# A wanted maximum atomic spin moment among crystals of space group R-3m that contain oxygen

Question: which of 12 crystals of space group R-3m that contain oxygen reaches a maximum atomic spin moment of 0.70 μB, within 0.10 μB? I answer it one calculation at a time, with PBE in VASP 6.6.1. Known densities of states near the Fermi level of the candidates, from earlier calculations:

| candidate | DOS within 0.2 eV of the Fermi level (states/eV per atom) |
|---|---|
| LiNiO2 | 0.603 |
| VAuO2 | 0.453 |
| EuAgO2 | 1.014 |
| TiOF | 0.739 |
| Mn3Fe2O5 | 0.673 |
| Mn3Co2O5 | 0.944 |
| FeAg2O2 | 0.661 |
| NiAg2O2 | 0.513 |
| LiMnO2 | 0.708 |
| NiAgO2 | 0.526 |
| Co2SO | 1.832 |
| PrCuO2 | 1.168 |

For crystals of space group R-3m that contain oxygen, I know from earlier results that the maximum atomic spin moment is mostly larger when the density of states near the Fermi level is higher. I pick candidates accordingly.

First candidate: TiOF. Result: 0.92 μB.

Too high. Moving to a lower density of states near the Fermi level, the next choice is LiMnO2 (0.708 states/eV per atom), which yields 3.69 μB.

The result for LiMnO2 moved away from the target, against the rule of thumb. So the density of states near the Fermi level is not all that counts. I continue. Since the value is too high, we try NiAg2O2, which has a lower density of states near the Fermi level (0.513 states/eV per atom). Result: 0.52 μB.

Linear estimate: the target lies near a density of states near the Fermi level of 0.524 states/eV per atom. The closest remaining candidate is NiAgO2 (0.526 states/eV per atom), which gives 0.72 μB.

So this is the one, and I stop here.